**Tuning the volume per atom of ZrCu (Cmcm) by strain along [001] under uniaxial stress**

The question is: what strain along [001] under uniaxial stress brings the volume per atom of ZrCu (Cmcm) to 16.965 Å³, to within 0.009 Å³? The calculations use PBEsol in GPAW 26.7.0. The available settings are 0, +1, +2 and +3 %. Values between them cannot be run.

Run 1 is at 0 % and gives 16.914 Å³. The next run uses +1 % and gives 16.968 Å³. This choice follows from two facts: the value so far is too low, and stretching a crystal usually gives it more volume. The value is close enough to the target of 16.965 Å³, so no further run is needed. Exactly 16.965 Å³ would lie at about +0.94 %, by interpolation between the runs.